We looked for the pressure at which the mean nearest-neighbour distance of ScAl2InO6 (P-3m1) comes to 1.9150 Å, give or take 0.0010 Å. All runs were done with PBEsol in VASP. We only have calculations at 0, 3, 6 and 9 GPa, so those are the settings to choose from.

The search begins at 0 GPa, with a result of 1.9248 Å. The value so far is too high. Since pressure usually brings the atoms closer together, the next setting to try is 6 GPa, which gives 1.9062 Å. Going by a straight line through the last two runs, the target should be at about 3.2 GPa. Running at the nearest setting, 3 GPa, gives 1.9152 Å. This is close enough to the target of 1.9150 Å, and the search ends after three runs.